Searching crystals of three elements for a chosen band gap

The question: which of 15 crystals of three elements has a band gap of 3.10 eV, within 0.10 eV? The band gap is calculated with PBE+D3(BJ) in GPAW, for one candidate at a time.

The table shows the formation energy for every candidate, taken from earlier calculations.

```
candidate        formation energy (eV/atom)
WTeS (Pm)                             -0.38
MoTeSe (P6_3mc)                       -0.47
ScVTe10 (Amm2)                        -0.29
SbAsI6 (R3)                           -0.61
ScB3N4 (P-6m2)                         0.18
VOF3 (P4_1)                           -2.55
In2SbP (P3m1)                         -0.07
Sb2CO5 (Imm2)                         -1.17
Ti2CO2 (I-4m2)                        -1.75
Ta2Se3S2 (C2/m)                       -0.72
ZrHfS4 (P2/m)                         -1.70
AlCuCl4 (P2/m)                        -1.17
NiBrCl (R3m)                          -0.65
AlBiO3 (R-3)                          -2.09
NbAlTe4 (P2/m)                        -0.29
```

For crystals of three elements, earlier results link formation energy and band gap. Where the formation energy is higher, the band gap is mostly smaller. That steers the search.

1. First up is Sb2CO5, with a result of 1.10 eV.
2. Too low. The next candidate should have a lower formation energy. We take VOF3 (-2.55 eV/atom), which gives 3.05 eV.

This is the crystal we were looking for.